**Lattice parameter c of CsCrP2Se7 (C2) as a function of pressure**

This search uses PET-OMat-S in UPET to find out at which pressure the lattice parameter c of CsCrP2Se7 (C2) comes to 7.41 Å, within 0.03 Å. For this, the options are 0, 0.5, 1, 1.5 and 2 GPa, with nothing outside that list.

Run one is at 2 GPa and comes out at 6.78 Å. The current value is too low. It is known that pressure usually shortens the lattice parameters, so 1.5 GPa is the sensible next setting. It gives 6.86 Å. The last step went the right way but not far enough, so the next run goes further, to 1 GPa. It gives 6.97 Å. Right direction, but still short of the target. The next run is further along, at 0 GPa, and gives 7.40 Å. That falls within tolerance, which finishes the search in four runs.